Which of these 10 crystals that contain silver comes to a mean nearest-neighbour distance of 2.8963 Å, within 0.0200 Å? Each is calculated in turn with WC using SIESTA. The candidates and their known mean atomic masses are as follows.

```json
[
  {"candidate": "InAgS2", "structure": "I-42d", "mean atomic mass (u)": 71.7},
  {"candidate": "CuAgSn2", "structure": "Pnnm", "mean atomic mass (u)": 102.2},
  {"candidate": "Cs2AgAsBr6", "structure": "Fm-3m", "mean atomic mass (u)": 92.8},
  {"candidate": "Ga4Ag2As2Se3S", "structure": "C2", "mean atomic mass (u)": 76.1},
  {"candidate": "LiAg4F5", "structure": "R-3m", "mean atomic mass (u)": 53.3},
  {"candidate": "AgAu", "structure": "CsCl type", "mean atomic mass (u)": 152.4},
  {"candidate": "InAg2Au", "structure": "Heusler", "mean atomic mass (u)": 131.9},
  {"candidate": "AgCl", "structure": "rock salt", "mean atomic mass (u)": 71.7},
  {"candidate": "InAgAu2", "structure": "I-4m2", "mean atomic mass (u)": 154.2},
  {"candidate": "CoCuAgSn", "structure": "F-43m", "mean atomic mass (u)": 87.3}
]
```

Earlier results for crystals that contain silver show that those with a higher mean atomic mass mostly have a larger mean nearest-neighbour distance. This guides the choice among the candidates. The calculation for Ga4Ag2As2Se3S, the first candidate, gives 2.4351 Å. Too low. The next candidate should have a higher mean atomic mass, so we take InAgAu2 (154.2 u). Its result is 2.9035 Å. Its value matches the target of 2.8963 Å within the tolerance, so this is the crystal the search looked for.